## The pressure required for a chosen band gap in SeS (P2)

The problem is to find the pressure at which the band gap of SeS (P2) reaches 0.48 eV, within 0.03 eV. Calculations with revPBE+D3 in PySCF 2.15.1 are used to answer it. The crystal structures used here had previously been relaxed with PBE+D3(BJ). Runs may be carried out at 0, 1.5, 3 and 4.5 GPa, and at no other settings.

A first calculation at 0 GPa gives a value of 0.85 eV.

The first run was made at the extreme setting, and the value obtained is too high. Only settings on one side remain, so 1.5 GPa is taken next. It gives 0.63 eV.

From a linear estimate based on the last two runs, the target should be reached at about 2.5 GPa. The run at 3 GPa, the nearest possible setting, gives 0.46 eV.

The result is within the tolerance, so the target of 0.48 eV is met and no further runs are needed.